# Finding a chosen band gap among crystals that contain phosphorus

The target is a band gap of 0.86 eV, within 0.06 eV. There are 13 crystals that contain phosphorus to choose from. Candidates are calculated one by one, using PBE+D3(BJ) in GPAW. The geometries were not relaxed in this step. They had been relaxed with PBE before. The table lists the mean atomic mass of each candidate. These values are already known.

| candidate | mean atomic mass (u) |
|---|---|
| In5Sb2As2P (Cm) | 99.8 |
| In2PN (P-4m2) | 68.7 |
| Al3As2P (P3m1) | 43.6 |
| Al3Ga2InP6 (Cm) | 43.4 |
| BeCdSn2P4 (I-4) | 60.3 |
| AlIn3AsP3 (Pm) | 67.4 |
| GaIn2AsP2 (Cm) | 72.7 |
| AlGa3Sb2P2 (Pmm2) | 67.7 |
| Al2InBP4 (Pm) | 37.9 |
| In4P3N (P-43m) | 70.8 |
| Al6SbAs4P (Cm) | 51.2 |
| Ag3Bi2PS6 (P-3m1) | 80.4 |
| GaInAsP (R3m) | 72.6 |

Among crystals that contain phosphorus, a higher mean atomic mass mostly goes with a smaller band gap. Earlier results show this. We use it to pick the next candidate.

In4P3N is calculated first. The result is 0.00 eV. The value falls short. So the search moves to a lower mean atomic mass. Next is Al3As2P, with 43.6 u. It yields 1.42 eV. Use a straight line through the two latest results. It suggests a mean atomic mass of about 54.3 u. The nearest candidate left is Al6SbAs4P, at 51.2 u. It gives 1.28 eV. The result is above the target. A crystal with a higher mean atomic mass is needed. BeCdSn2P4 has a mean atomic mass of 60.3 u, and it gives 0.73 eV. In all, four runs were made. None of them gave the wanted crystal. By the rule that guided the search, its mean atomic mass should be between 51.2 u and 60.3 u. No untried candidate has a mean atomic mass in that range. The closest value, 0.73 eV, was found for BeCdSn2P4.